Locating a prescribed mean nearest-neighbour distance within crystals that contain thallium

Among 11 crystals that contain thallium, the search looks for a mean nearest-neighbour distance of 2.567 Å, allowing 0.030 Å. Each candidate is calculated separately with r2SCAN in VASP. Candidates, with their mean atomic mass as already known:

| candidate | structure | mean atomic mass (u) |
|---|---|---|
| La3Tl | Cu3Au type | 155 |
| TlBiS2 | R-3m | 119 |
| Ba3Tl2O6 | I4/mmm | 83 |
| KTl2Bi3S6 | C2/m | 106 |
| TlW2BiO6 | Pmm2 | 88 |
| Al4Tl4Sb3AsP4 | P3m1 | 93 |
| TlPd5As | P4/mmm | 116 |
| GaIn3Tl4Se8 | P-42m | 116 |
| Mg2TlCd | F-43m | 91 |
| HfTlIrRu | F-43m | 169 |
| Lu2TlAg | Heusler | 166 |

The choice of the next candidate follows a trend from earlier results for crystals that contain thallium: where the mean atomic mass is higher, the mean nearest-neighbour distance is mostly larger as well.

The first candidate is TlPd5As. Its mean nearest-neighbour distance comes out as 2.600 Å. Above target, so the next candidate is KTl2Bi3S6, with a lower mean atomic mass of 106 u. It gives 2.931 Å. The result for KTl2Bi3S6 moved away from the target, against the rule of thumb. The mean atomic mass alone does not decide the outcome. The search continues. Since the value is above the target, the search moves to a lower mean atomic mass. Ba3Tl2O6, at 83 u, yields 2.301 Å. The last two results define a straight line that reaches the target at a mean atomic mass of about 93 u. The next candidate, Al4Tl4Sb3AsP4 (93 u), gives 2.557 Å. This matches 2.567 Å within the tolerance. The search ends here.